**Selection of a crystal of prescribed density of states near the Fermi level from crystals of two elements**

The target is a density of states near the Fermi level of 0.631 states/eV per atom ± 0.010 states/eV per atom. Among 14 crystals of two elements, candidates are calculated one by one using PBE+D3(BJ) (CP2K 2026.2). For each candidate, the volume per atom is available from earlier calculations and is given in the table below.

| candidate | structure | volume per atom (Å³) |
|---|---|---|
| In2O | Pn-3m | 22.132 |
| SnSb | rock salt | 28.859 |
| CaGe | Cmcm | 24.116 |
| GaAs | rock salt | 18.886 |
| Sn2C | I4_1/amd | 18.380 |
| CaAg | Cmcm | 26.013 |
| GaSb | P4/mmm | 23.748 |
| Li3Ag | P6_3/mmc | 15.556 |
| Li3Ag | Fm-3m | 15.398 |
| P5I2 | R-3m | 21.508 |
| Sb2Te3 | Immm | 31.140 |
| Ba3B | P6_3/mcm | 47.895 |
| InP | rock salt | 20.576 |
| CuSe | P4/nmm | 18.356 |

Previous results for crystals of two elements establish a tendency for the density of states near the Fermi level to be higher where the volume per atom is larger. The search makes use of this.

The first calculation, for GaAs, yields 0.549 states/eV per atom.

The last value lies below the target. Moving to a larger volume per atom, P5I2 (21.508 Å³) is calculated, and 0.365 states/eV per atom is obtained.

The result for P5I2 moved away from the target, contrary to the rule of thumb, indicating that volume per atom is not the only factor. To bring the value up, I chose Sb2Te3, with a larger volume per atom of 31.140 Å³, and it gave 0.631 states/eV per atom.

This crystal is therefore identified as the one sought, and no further candidates are examined.